# Finding the biaxial strain in the (001) plane that gives Mg3ZnO4 (Pm-3m) a chosen volume per atom

At what biaxial strain in the (001) plane does the volume per atom of Mg3ZnO4 (Pm-3m) reach 9.44 Å³, to within 0.02 Å³? We answer this with calculations using LDA in CP2K. The choice is restricted to -1.6, -0.8, 0, +0.8 and +1.6 %, since these are the only settings at which a run can be made.

At −1.6 %, the starting point, the result is 9.15 Å³. So far the value is too low. Physics gives a clear hint here: stretching a crystal usually gives it more volume. Following that hint, we move to −0.8 % and obtain 9.24 Å³.

By a straight-line estimate from the two latest runs, we need about +0.98 %. The closest setting is +0.8 %, which gives 9.43 Å³. The search is finished, since this value is close enough to 9.44 Å³. It took three runs.